For AlSb (zinc blende) we seek the biaxial strain in the (111) plane that brings its mean nearest-neighbour distance to 2.6749 Å, allowing a tolerance of 0.0007 Å. The calculations are run with PBEsol in VASP. Runs are available at -1.2, 0, +1.2 and +2.4 % only, so the answer must be sought among these settings.

Starting at 0 %, the result is 2.6710 Å. It is known that stretching a crystal usually moves its atoms apart. With the present result too low, that points us towards +1.2 %, and the calculation there gives 2.6733 Å. From a linear estimate, about +2.0 % should hit the target. The closest available setting is +2.4 %, and its result is 2.6750 Å. The target is reached at +2.4 %, where the value is 2.6750 Å, after three runs.